# Screening crystals of space group C2 for a specified band gap

Among 9 crystals of space group C2, one with a band gap of 0.430 eV, within 0.050 eV, was to be found. Candidates were calculated one at a time with PBEsol in FLEUR. Before these calculations, the structures were relaxed with r2SCAN.

The candidates are listed below together with their mean atomic mass, known from before.

| candidate | mean atomic mass (u) |
|---|---|
| Rb3NaH4 | 35 |
| Sc2In2As3F3 | 60 |
| Y2ScIn3N6 | 54 |
| Al3GaOs2 | 89 |
| ZrHfTi2Si4Ge4 | 64 |
| W3Mo5 | 129 |
| ZrTiSi2Ge2 | 57 |
| Sc2In2P3F3 | 47 |
| TaNb2Al2W3 | 122 |

Earlier results for crystals of space group C2 show that those with a higher mean atomic mass mostly have a smaller band gap, and this was used to guide the choice of candidates.

1. For TaNb2Al2W3, the first candidate, the band gap came out as 0.000 eV.
2. Too low a result was obtained, and the next candidate, Al3GaOs2, was picked for its lower mean atomic mass of 89 u. Its result is 0.440 eV.

This lies within the tolerance, and the search was stopped after two runs, with this crystal as the result.